Searching crystals of space group R-3m for a chosen Young's modulus

The aim is to find, among 17 crystals of space group R-3m, a crystal with a Young's modulus of 196.83 GPa, allowing 10.00 GPa. Calculations with MACE-MPA-0 in MACE are done for one candidate after another.

The volume per atom of every candidate is already known from earlier calculations and is collected below.

```
candidate,volume per atom (Å³)
Al3Co,14.166
MgCd4O5,12.797
Zr3CrN4,11.286
Ti3Nb2N5,10.056
Ni3PtSi8,14.228
Ge2SeS,21.442
AuAsO2,15.121
Cs4TiSnI12,47.527
Sr2HgB2O6,13.672
Ti2Co3Ag,13.991
Nb5C2N3,11.176
BaAu4P2,21.550
Y2AlGa2N5,11.370
In2Fe4Co,14.210
Hf2BC,13.392
ZrHf4N5,11.775
YSc2In2N5,12.725
```

Among crystals of space group R-3m, a larger volume per atom has mostly gone together with a lower Young's modulus in earlier results, and the search makes use of this.

1. For BaAu4P2, the first candidate, the calculated Young's modulus is 31.61 GPa.
2. Since the value is too low, we move to a crystal with a smaller volume per atom, namely Ti3Nb2N5 at 10.056 Å³. Its result is 359.44 GPa.
3. From a linear estimate based on the last two results, the target should lie at a volume per atom near 15.757 Å³. The nearest remaining candidate, AuAsO2 at 15.121 Å³, gives 72.53 GPa.
4. A straight line through the last two results puts the target at a volume per atom of about 12.927 Å³. Among the remaining candidates, MgCd4O5 comes nearest, at 12.797 Å³, and it gives 129.45 GPa.
5. Being below the target, this result leads us to Nb5C2N3, which has a smaller volume per atom of 11.176 Å³. The calculation returns 202.80 GPa.

The value for Nb5C2N3, 202.80 GPa, lies close enough to 196.83 GPa, which concludes the search after five runs.